Search among crystals of space group R-3m for a target maximum lasting d-shell moment

Candidates: 11 crystals of space group R-3m. Wanted: a maximum lasting d-shell moment of 0.308 μB, allowing 0.070 μB. Each is calculated in turn with PBEsol+DMFT in w2dynamics. These calculations use geometries relaxed earlier with PBEsol. The DMFT results are for the paramagnetic state at 600 K.

Earlier calculations already give the maximum instantaneous d-shell moment of every candidate. Listed below.

| candidate | max. instantaneous moment of a d shell (μB) |
|---|---|
| CoNi | 1.635 |
| NiAu | 1.016 |
| NiO | 1.908 |
| CoW | 1.511 |
| VSiO2 | 1.840 |
| Fe5Cu3 | 2.541 |
| Ti2AlN | 1.551 |
| VSnO2 | 2.159 |
| Fe6SiSn | 2.594 |
| Al2Ru5 | 1.771 |
| CoAg | 1.812 |

Past results for crystals of space group R-3m: where the maximum instantaneous d-shell moment is larger, the maximum lasting d-shell moment is mostly larger too. Choosing candidates on that basis. The first crystal calculated is Fe6SiSn, giving 2.324 μB. Result above target. Next candidate CoW, whose maximum instantaneous d-shell moment of 1.511 μB is smaller. It gives 0.346 μB. This is the crystal sought (target 0.308 μB). Search stopped after two runs.